Here 10 crystals that contain magnesium are screened for an effective electron mass of 0.22 mₑ, with a tolerance of 0.01 mₑ, by calculating one candidate after the other with PBE+D3 in SIESTA.

The table below lists the minimum direct gap for each candidate, taken from earlier calculations.

| candidate | structure | minimum direct gap (eV) |
|---|---|---|
| MgZnCd2Se4 | P222_1 | 1.31 |
| MgZnF4 | I4_1/amd | 4.64 |
| Mg3HgTeS3 | Cm | 1.14 |
| Mg4TeSe3 | P-43m | 2.35 |
| MgZnCd2S4 | P222_1 | 1.96 |
| MgHgS2 | P-4m2 | 1.35 |
| LiMgP | half-Heusler | 2.54 |
| MgZn2CdTe4 | P-4m2 | 1.41 |
| Mg4CBr4 | I4/mmm | 1.03 |
| MgZn4Se5 | R3m | 1.54 |

Among crystals that contain magnesium, earlier results indicate that a larger minimum direct gap usually goes with a larger effective electron mass. That trend is used to guide the search.

The first candidate is MgHgS2, and its effective electron mass comes out at 0.16 mₑ.

The result is too low, so a crystal whose minimum direct gap is larger comes next. That is MgZnCd2S4 (1.96 eV), which gives 0.18 mₑ.

Being too low, this calls for a candidate with a minimum direct gap that is larger. Mg4TeSe3, at 2.35 eV, gives 0.22 mₑ.

Since this meets the target value 0.22 mₑ, the search is finished.